## Matching a wanted volume per atom with one of the crystals that contain palladium

Suppose we need a volume per atom of 16.76 Å³, within 0.20 Å³, and have 11 crystals that contain palladium to choose from. Using EAM in LAMMPS, we calculate the volume per atom of one candidate after another. The mean atomic mass of every candidate is already known:

```
candidate	mean atomic mass (u)
Fe3Co4Pd4Pt (Pmm2)	85.3
CuAgPd2 (Heusler)	96.1
Co3PdPt2 (P4/mmm)	112.2
NiPd (P4/nmm)	82.6
Co2Ni2PdPt (P3m1)	89.5
Ni4Pd (Immm)	68.2
CoNiPd2 (Pmmm)	82.6
Co6Pd (P-3m1)	65.7
CoPd3 (C2/c)	94.5
TaPd (R-3m)	143.7
Ti2Pd3 (Cmcm)	83.0
```

In earlier results for crystals that contain palladium, the volume per atom mostly rises with the mean atomic mass, so a higher mean atomic mass points to a larger volume per atom. This guides our choice. First comes Ni4Pd: 11.82 Å³. That is too low, so the next crystal should have a higher mean atomic mass: TaPd, with 143.7 u. It gives 16.75 Å³. So this is the crystal we wanted, found after two runs.